Matching a given band gap among crystals of space group Imma that contain oxygen

The band gap of 10 crystals of space group Imma that contain oxygen is calculated one candidate at a time, with LDA in CP2K, until one comes within 0.10 eV of 1.90 eV.

The volume per atom of each candidate, known from earlier calculations, is listed in the following table.

| candidate | volume per atom (Å³) |
|---|---|
| YAlO3 | 9.749 |
| CdTiO3 | 10.740 |
| Ca3GeO | 19.997 |
| MgGaInO4 | 11.495 |
| TiHgO3 | 11.010 |
| Zn2SnO4 | 11.268 |
| InGaZnO4 | 11.326 |
| MgScGaO4 | 10.964 |
| InCuSnO4 | 12.322 |
| GaInCdO4 | 12.415 |

Among crystals of space group Imma that contain oxygen, earlier calculations indicate that those with a larger volume per atom generally have a smaller band gap, and the selection was made on this basis. Starting with InGaZnO4, the calculated value is 1.65 eV. Since the result is too low, CdTiO3 is chosen next for its smaller volume per atom of 10.740 Å³. Its calculated value is 1.92 eV. As the result lies within the tolerance, the search ended with this crystal.